Target: a net spin moment per atom of 1.139 μB (tolerance 0.090 μB) for Co (hcp), to be reached by adjusting the share of Co replaced by Ir. Method PBE, code GPAW. Calculations are limited to 0, 25, 50 and 75 %.

The search begins at 75 %, which gives 0.679 μB. Because the first run sat at the edge of the range and its value was too low, the search can only move in one direction. 25 % is next and yields 1.315 μB. A straight line through the last two runs reaches the target at about 39 %. The nearest available setting is 50 %, which gives 0.852 μB. The target, 1.139 μB, lies between the results for 25 % and 50 %, which are adjacent settings. Both miss the tolerance. Closest: 25 % (1.315 μB). A straight line between the two points gives about 35 %.

The runs are summarized below in the order in which they were performed.

```
share replaced (%)  net moment per atom (μB)
75                                     0.679
25                                     1.315
50                                     0.852
```